This search uses WC in SIESTA to calculate the formation energy of 13 crystals of four elements, one at a time, until one comes to -2.7529 eV/atom within 0.1000 eV/atom.

Already known for all candidates is the mean atomic mass, listed below.

```json
[
  {"candidate": "KNaHI", "structure": "P4mm", "mean atomic mass (u)": 47},
  {"candidate": "CdHgSeS", "structure": "P3m1", "mean atomic mass (u)": 106},
  {"candidate": "Zn3CdSeS3", "structure": "P3m1", "mean atomic mass (u)": 60},
  {"candidate": "Al2SiGeO7", "structure": "Cm", "mean atomic mass (u)": 24},
  {"candidate": "Zn2SiSnSb4", "structure": "I-4", "mean atomic mass (u)": 96},
  {"candidate": "KBa2Bi3O9", "structure": "P-3m1", "mean atomic mass (u)": 72},
  {"candidate": "Al2Ni2CuAg5", "structure": "Pm", "mean atomic mass (u)": 77},
  {"candidate": "GaIn2SbAs2", "structure": "P3m1", "mean atomic mass (u)": 95},
  {"candidate": "RbLiNb2O6", "structure": "R3", "mean atomic mass (u)": 37},
  {"candidate": "NaLiBi2O6", "structure": "R3", "mean atomic mass (u)": 54},
  {"candidate": "Li2AgHF2", "structure": "P-3m1", "mean atomic mass (u)": 27},
  {"candidate": "ZrVPd2Si4", "structure": "Pmmm", "mean atomic mass (u)": 58},
  {"candidate": "ScAlIn2O6", "structure": "R3", "mean atomic mass (u)": 40}
]
```

Previous results for crystals of four elements point to a simple pattern. Where the mean atomic mass is higher, the formation energy is mostly higher as well, and the search follows that.

We start with Li2AgHF2. Its formation energy comes out at -1.5005 eV/atom. Too high, so the next pick has a lower mean atomic mass. That is Al2SiGeO7, at 24 u, and it comes out at -2.6960 eV/atom. This crystal fits the target, and the search ends here.